The aim is the strain along [100] under uniaxial stress at which HfO2 (Pca2_1) has an effective hole mass of 2.113 mₑ, to within 0.010 mₑ. Calculations use PBE in GPAW 26.7.0. The choice is limited to -1, 0, +1 and +2 %, since calculations are possible at these settings and at no others.

The first run, at 0 %, gives 1.903 mₑ. The value is too low. One run gives no direction, so the next run is at -1 %, giving 1.868 mₑ. The result moved off, so +2 % is tried on the other side, giving 2.115 mₑ. This is within the tolerance. The search is complete after three runs. Exactly 2.113 mₑ would fall near +1.98 %, interpolated from the runs.